The question for PtSe2 (single layer) is which biaxial strain in its plane gives a film height of 2.386 Å within 0.010 Å. Runs with PET-OMAD-S in UPET 0.3.1 settle it. Calculations can be done at 0, +1.2, +2.4 and +4.8 % only, which sets the resolution of the answer.

At +2.4 %, the first result is 2.497 Å. The first value is too high, and one point gives no direction. The run at 0 % returns 2.604 Å. The straight line through the last two results meets the target at roughly +4.9 %. Running at the nearest setting, +4.8 %, gives 2.392 Å. This is within the tolerance, so the search stops here.